### Which strain along [010] under uniaxial stress gives the wanted volume per atom for Ba2CoSe2Cl2O6 (Pnnm)

At which strain along [010] under uniaxial stress does the volume per atom of Ba2CoSe2Cl2O6 (Pnnm) equal 17.358 Å³, within 0.004 Å³? Calculations with PBEsol in VASP settle it. Only -1.5, -1, -0.5 and 0 % can be used. Other settings are not available for runs.

The first run is at −1 %. It gives 17.327 Å³. The value so far is too low. It is known that stretching a crystal usually gives it more volume. The next setting is therefore −0.5 %. It gives 17.356 Å³. This lies within the tolerance. The search took two runs.